Out of 9 crystals of space group C2/m, the aim was to find one with a density of 8.6 g/cm³, allowing 0.3 g/cm³. Candidates were calculated one after another with PBE in Quantum ESPRESSO. Before any runs were made, the mean atomic mass of every candidate was available, and the table listed it.

| candidate | mean atomic mass (u) |
|---|---|
| Zr4HfN5 | 61.3 |
| Lu4PClO4 | 83.0 |
| ZrTi3S2O6 | 32.9 |
| K4LiGaF8 | 27.5 |
| TaAl4 | 57.8 |
| Ni3Cu5Pt2 | 88.4 |
| CrFeB8 | 19.4 |
| Si | 28.1 |
| Hf2TiN3 | 74.5 |

For crystals of space group C2/m, earlier results indicated that a higher mean atomic mass mostly went with a higher density. We used this to choose among the candidates.

For the first candidate, Hf2TiN3, the calculation gave 11.1 g/cm³. Since the last result was too high, a candidate with a lower mean atomic mass was taken. For TaAl4 (57.8 u), 5.7 g/cm³ was obtained. According to a straight line through the two latest points, the target corresponded to a mean atomic mass near 66.8 u. We chose Zr4HfN5, whose mean atomic mass of 61.3 u came closest, and obtained 8.4 g/cm³. This crystal met the target within the tolerance, and the search ended after three runs.